The pressure is sought at which TaC (rock salt) has an electron mean free path at 300 K of 4.62 nm, within 0.05 nm, using calculations with r2SCAN in the unnamed code. Runs could be performed at 0, 5, 10 and 15 GPa and at no other settings.

Starting at 0 GPa, the result is 3.63 nm. The first run, at the extreme end of the available settings, gives a value below the target, so only the settings on one side remain. The next is 5 GPa, which gives 3.97 nm.

A linear estimate from the last two runs puts the target near 14.6 GPa. The closest setting available is 15 GPa, which gives 4.61 nm. The search thus ends after three runs, the target of 4.62 nm being met within the tolerance.

All runs are collected in the table below, in chronological order.

```
pressure (GPa)  electron mean free path at 300 K (nm)
0                                                3.63
5                                                3.97
15                                               4.61
```